**Crystals that contain carbon: looking for a suitable bulk modulus**

To find a crystal with a bulk modulus of 330 GPa (within 10 GPa) among 13 crystals that contain carbon, I ran PBE calculations in VASP, one candidate after another.

The table below gives the volume per atom for each candidate, taken from earlier calculations.

```
candidate  structure  volume per atom (Å³)
ZrWC2           Pmm2                 11.95
GePb2C         P-4m2                 26.08
TaW2CN2         Amm2                 10.62
Hf5NbC6         C2/m                 12.30
Nb4CN3          Cmmm                 10.95
MoC        rock salt                 10.43
Mn6Ga2CN      P4/mmm                 10.89
Si5GeSnC5         R3                 12.88
Rb4PdPtC4       C2/m                 27.27
LiNi3C         Pm-3m                 10.61
MoSiC2        P6_3mc                 11.73
TaNbTeC         Imm2                 16.59
Si5SnC6         P3m1                 11.42
```

Among crystals that contain carbon, a larger volume per atom usually goes with a lower bulk modulus, at least in earlier results. That steered which candidates I picked.

First up was MoSiC2, at 209 GPa. With the result too low, I turned to MoC, which has a smaller volume per atom (10.43 Å³), and obtained 335 GPa. This crystal fits the target, so no further candidates needed checking.